The task: find the biaxial strain in the (100) plane at which KLiSnN2 (P-4m2) has a minimum direct gap of 0.637 eV, to within 0.005 eV. We compute with PBEsol in VASP. The set of possible settings consists of -1, -0.5, 0, +0.5 and +1 % and nothing in between.

We begin with 0 %. The result is 0.726 eV.

This exceeds the target, and one point cannot tell the direction. A second run at +1 % gives 0.640 eV. With this run the target 0.637 eV is met within the tolerance. The search is complete after two runs.